At what pressure does the volume per atom of Nb2C (CdI2 type) reach 13.350 Å³, to within 0.030 Å³? We answer this with calculations using PBEsol in CP2K. The choice is restricted to 0, 3, 6 and 12 GPa, since these are the only settings at which a run can be made.

At 0 GPa, the starting point, the result is 13.991 Å³.

So far the value is too high. Physics gives a clear hint here: pressure lowers the volume per atom. Following that hint, we move to 3 GPa and obtain 13.817 Å³.

A straight line through the last two runs reaches the target at about 11.1 GPa. The nearest setting available is 12 GPa, which gives 13.353 Å³.

That is close enough to the target of 13.350 Å³, so we stop.